**Finding the share of Ga replaced by Al that gives Ga2SbAs (R3m) a set density**

Find, with PET-MAD-S 1.6 in UPET 0.3.1, the share of Ga replaced by Al that gives Ga2SbAs (R3m) a density of 4.48 g/cm³ within 0.07 g/cm³. Runs are possible only at 0, 12.5, 62.5, 75 and 100 %.

The run at 12.5 % comes out at 5.23 g/cm³. Too high, and one run shows no direction, so a second run follows at 62.5 %: 4.51 g/cm³. This lies within the tolerance. Done after two runs.